Which of 14 crystals that contain aluminium has a transverse speed of sound of 5.21 km/s, within 0.10 km/s? We calculate the transverse speed of sound one candidate at a time with PBEsol in VASP. Below, every candidate appears with its known mean atomic mass.

| candidate | structure | mean atomic mass (u) |
|---|---|---|
| Y2AlN3 | Immm | 41.14 |
| Al2Co | CdI2 type | 37.63 |
| AlIn2AsN2 | I-4m2 | 59.93 |
| VAl3 | I4/mmm | 32.97 |
| Al4As3P | P-43m | 45.46 |
| TiTaAlRu | P4mm | 89.22 |
| YAlAs2 | P4/mmm | 66.43 |
| Al2GaN3 | P-3m1 | 27.62 |
| CaAlSiH | P3m1 | 24.04 |
| Al3GaInAs5 | Cm | 64.01 |
| Al2GaBSb4 | Pmm2 | 77.69 |
| AlGaO3 | R3c | 28.94 |
| AlN | zinc blende | 20.49 |
| Al3Ag | Cmmm | 47.20 |

Earlier results for crystals that contain aluminium show that those with a higher mean atomic mass mostly have a lower transverse speed of sound. This guides the choice of candidates.

A first run on Y2AlN3 yields 4.31 km/s. Since the result falls short, the next pick has a lower mean atomic mass: Al2GaN3 at 27.62 u, yielding 6.04 km/s. The linear estimate from the last two results is a mean atomic mass of about 34.11 u. VAl3, with 32.97 u, is nearest among those left and gives 5.25 km/s. The search is therefore over: this crystal meets 5.21 km/s.